Goal: the share of Ga replaced by B at which GaP (zinc blende) has a volume per atom of 12.46 Å³, within 0.40 Å³. Calculations with PET-MAD-S 1.6 in UPET 0.3.1. Settings other than 0, 25, 50, 75 and 100 % cannot be run.

The first setting, 50 %, gives 15.59 Å³.

The result is too high. To find the direction, a run at 100 % follows: 11.70 Å³.

Target bracketed by 50 % and 100 %. Run at 75 %, between them: 13.60 Å³.

Between 75 % and 100 % the result crosses the target of 12.46 Å³, but both miss the tolerance, and there is no setting between them. Best result: 11.70 Å³, for 100 %. A straight line between the two reaches the target near 90 %.